### Finding the biaxial strain in the (010) plane that gives TiSiN2O (Cc) a wanted volume per atom

For TiSiN2O (Cc), we look for the biaxial strain in the (010) plane that brings the volume per atom to 13.977 Å³, within 0.030 Å³. Each setting is calculated with r2SCAN, using VASP 6.6.1. Possible runs are restricted to the settings -1.2, 0, +1.2 and +2.4 %.

We start at +2.4 % and obtain 14.364 Å³. Current value: too high. Because stretching a crystal usually gives it more volume, the search moves toward +1.2 %. Result: 14.229 Å³. Drawing a straight line through the last two points puts the target near -1.0 %. We run at -1.2 %, the closest setting, and get 13.916 Å³. Between -1.2 % and +1.2 % the value passes the target, so the next setting is 0 %. The result is 14.079 Å³. The search ends without a match. The target 13.977 Å³ lies between the results for -1.2 % and 0 %, which are neighbouring settings, but neither result is within the tolerance. The closer one is -1.2 %, with 13.916 Å³. A straight line between the two results reaches the target at about -0.8 %.